The question is which of 15 crystals that contain ruthenium has a density of states near the Fermi level of 0.13 states/eV per atom, within 0.03 states/eV per atom. We calculate the density of states near the Fermi level for one candidate at a time, with r2SCAN in VASP 6.6.1. All structures come from a preceding relaxation carried out with PBEsol. Before the search, the mean atomic mass of each candidate is available. The values are these:

```
candidate                  mean atomic mass (u)
Al6Cu2Ru (I4/mmm)                            43
Cd6PtRuC2 (P4/mmm)                           99
NiCuRu (P3m1)                                74
PtRu3 (Cu3Au type)                          125
Ni3Pd2RuSi3 (Amm2)                           64
TaIrRuGe (P4mm)                             137
RuP (Pnma)                                   66
Ga2RhRu (P4/mmm)                             86
RuPbO3 (cubic perovskite)                    71
CaRuPbO4 (I4mm)                              59
AlRuBi2O6 (R-3)                              64
Ir3Ru4 (R-3m)                               140
Ti3Ta2CuRu4 (P4mm)                           97
Ba2TiRuO6 (P4/mmm)                           52
Al2NiRu (P4/mmm)                             53
```

Earlier results for crystals that contain ruthenium show that those with a higher mean atomic mass mostly have a higher density of states near the Fermi level. This guides the choice of the next candidate.

For RuPbO3, the first candidate, the density of states near the Fermi level is 0.27 states/eV per atom. We are above the target and go to a lower mean atomic mass: the calculation for Ba2TiRuO6, with a mean atomic mass of 52 u, yields 0.14 states/eV per atom. This value matches the target of 0.13 states/eV per atom, so the crystal is the one sought, and we stop here.